**Finding the pressure that gives SnS2 (CdI2 type) a chosen minimum optical phonon frequency**

Calculations with PBE+D3(BJ) in VASP are used to find out at which pressure the minimum optical phonon frequency of SnS2 (CdI2 type) equals 205.4 cm⁻¹, within 0.9 cm⁻¹. Only the following settings are available for runs: 0, 1.5, 3, 4.5 and 6 GPa.

A first calculation at 0 GPa yields 199.6 cm⁻¹. An initial calculation at the limit of the range gave a value below the target. Only settings in one direction are therefore left, and 1.5 GPa follows with 204.8 cm⁻¹. This result is close enough to the target of 205.4 cm⁻¹, and we stop here after two runs.